### Which of the crystals of the CsCl type meets a target mean nearest-neighbour distance

This search uses LDA in VASP to calculate the mean nearest-neighbour distance of 8 crystals of the CsCl type, one at a time, until one comes to 2.567 Å within 0.020 Å. The table below gives the known mean atomic mass of each candidate.

\begin{tabular}{lr}
\hline
candidate & mean atomic mass (u) \\
\hline
TiMo & 71.91 \\
CdPd & 109.41 \\
TmCd & 140.67 \\
LiZn & 36.16 \\
TmZn & 117.16 \\
VMo & 73.45 \\
GaIr & 130.97 \\
TmHg & 184.76 \\
\hline
\end{tabular}

Earlier results for crystals of the CsCl type show that those with a higher mean atomic mass mostly have a larger mean nearest-neighbour distance, which helps guide the choice. We start with CdPd. Its mean nearest-neighbour distance comes out at 2.758 Å. The result is above the target. Moving to a lower mean atomic mass, we try TiMo (71.91 u), which gives 2.684 Å. That is too high, so a crystal with a lower mean atomic mass is next: LiZn, whose mean atomic mass is 36.16 u. It gives 2.578 Å. That is a match, which ends the search after three runs.